The task is to find the pressure at which WMoO6 (Imma) has a density of 5.658 g/cm³, within 0.008 g/cm³. Calculations with PET-OMAD-S in UPET provide the answer. Only the settings 0, 1.5, 3 and 4.5 GPa are available for runs.

At 0 GPa, the first calculation yields 5.592 g/cm³. So far the result is too low. We know that pressure raises the density. This tells us which side to search, and the next run uses 1.5 GPa, which gives 5.654 g/cm³. That meets the target within the tolerance. The search ends here, after two runs.